Problem: find the share of Se replaced by Te for which the calculated lattice parameter c of CdHgSeS (P3m1) lies within 0.0100 Å of 7.1341 Å. Method: r2SCAN, in the unnamed plane-wave code. Only the following settings are available for runs: 0, 33.3, 66.7 and 100 %.

The first run, at 100 %, gives 7.2323 Å. The result at the extreme setting exceeds the target, which leaves settings on a single side. Of these, 33.3 % is the next to run, and it returns 7.0545 Å. Drawing a straight line through the last two results, we expect the target near 63 %. We run at 66.7 %, the closest setting available, and obtain 7.1395 Å. That is within the tolerance, and the search is complete.

The table below lists every run described above, in the order in which it was carried out.

| share replaced (%) | c (Å) |
|---|---|
| 100 | 7.2323 |
| 33.3 | 7.0545 |
| 66.7 | 7.1395 |